### Ga3InO6 (Cm): finding the strain along [001] under uniaxial stress that gives a chosen band gap

This section determines the strain along [001] under uniaxial stress at which Ga3InO6 (Cm) attains a band gap of 1.353 eV, with a tolerance of 0.005 eV. All runs use PBE in SIESTA 5.4.2. The settings open to calculation are 0, +0.8, +1.6 and +2.4 %.

We begin at 0 %. The result is 1.414 eV.

With the first run at the edge of the range and its value too high, one side of the range is closed. The next run is at +1.6 %. Its value is 1.352 eV.

The result falls within the tolerance around the target. The search is complete after two runs.